Finding the biaxial strain in the (0001) plane that sets the density of NaTiBrN (R3m)

This search looks for the biaxial strain in the (0001) plane at which NaTiBrN (R3m) has a density of 4.130 g/cm³, within 0.010 g/cm³. Each run uses PBEsol in VASP. Runs are available only at -1.5, 0, +1.5 and +3 %.

The first setting is 0 %. It gives 4.328 g/cm³.

The last result was too high. The next setting was chosen on the side indicated by a known effect. That effect is that stretching a crystal usually lowers its density. With +3 %, the value is 4.130 g/cm³.

This value lies close enough to the target of 4.130 g/cm³. The search is complete.